Finding a crystal with a target work function among films that contain silicon

Using PBE in VASP, we compute the work function of 10 films that contain silicon one by one until a candidate reaches 4.642 eV within 0.040 eV.

We list the mean nearest-neighbour distance of all candidates, taken from earlier calculations, in the table below.

| candidate | crystal structure | film | mean nearest-neighbour distance (Å) |
|---|---|---|---|
| ZrPtSi2(010) | Pmn2_1 | 11.6 Å | 2.522 |
| Ni2Si(100) | Pnma | 10.0 Å | 2.312 |
| BaSr2Si3(100) | – | 8 Å, Sr at the surface | 2.885 |
| TiSi2(100) | Fddd | 3.6 Å | 2.459 |
| TiNiSi(100) | Pnma | 9.2 Å | 2.380 |
| NiPdRuSi6(100) | I4mm | 5.9 Å | 2.358 |
| Ta2NbSi6(001) | C222 | 19.8 Å | 2.590 |
| Ti2PdPtSi2(100) | Pmn2_1 | 7.6 Å | 2.466 |
| Ti2NiPtSi2(010) | Pmc2_1 | 7.2 Å | 2.435 |
| Si3C(11-20) | R3m | 5.1 Å | 1.986 |

The choice of candidates follows a trend seen in earlier results for films that contain silicon. In these, a larger mean nearest-neighbour distance usually comes with a smaller work function.

1. For Si3C(11-20), the first candidate, the calculation gives 5.018 eV.
2. To bring the value down, we move to Ni2Si(100), which has a larger mean nearest-neighbour distance (2.312 Å). Its result is 4.655 eV.

This crystal is therefore the one we look for, and the search ends.